Goal: find the pressure at which CF4 (C2/c) has a volume per atom of 11.745 Å³ (±0.090 Å³). All runs used HSE06+D3 in VASP. Runs are only available at 0, 0.5, 1 and 1.5 GPa.

Starting at 0 GPa: 13.414 Å³. Since pressure lowers the volume per atom and the value so far is too high, 1 GPa is the next setting to try. It gives 12.137 Å³. A linear estimate from the last two runs points to about 1.31 GPa, so I ran the nearest setting, 1.5 GPa: 11.710 Å³. This is within the tolerance, and the search is done.